Which of 13 crystals that contain silicon has an elastic constant C44 of 128.02 GPa, within 4.00 GPa? The elastic constant C44 is calculated for one candidate at a time with PET-OMat-S in UPET. For each candidate, the formation energy from earlier calculations is as follows.

| candidate | formation energy (eV/atom) |
|---|---|
| Co4NiSi10 (I4/mmm) | −0.44 |
| NiPtSi (P3m1) | −0.53 |
| TiCoNiSi6 (I4mm) | −0.37 |
| Ti3W3SiGe2 (P-62m) | −0.42 |
| Hf2SiGeS2 (P-4m2) | −1.09 |
| Si7Ge3 (R3m) | 0.02 |
| Nb2Cr2SiC3 (P3m1) | −0.20 |
| Ti2MoSiC2 (P-6m2) | −0.67 |
| SiGe4Sn3 (P-43m) | 0.06 |
| Fe6Si3SnPb2 (P3m1) | 0.04 |
| Si6Ge7Sn (R3) | 0.04 |
| VCoSi (P-62m) | −0.54 |
| HfFe6Si6 (P6/mmm) | −0.48 |

For crystals that contain silicon, earlier results indicate that the elastic constant C44 mostly falls as the formation energy rises: a higher formation energy usually means a lower elastic constant C44. This informs the selection.

Starting with TiCoNiSi6, the result is 92.34 GPa. Too low, so the search turns to a lower formation energy, choosing Ti2MoSiC2 (−0.67 eV/atom), which gives 148.38 GPa. The last two results, joined by a straight line, point to a formation energy near −0.56 eV/atom. Among those left, VCoSi at −0.54 eV/atom is closest, and it gives 130.35 GPa. This meets the target of 128.02 GPa within the tolerance, so the crystal is the one looked for.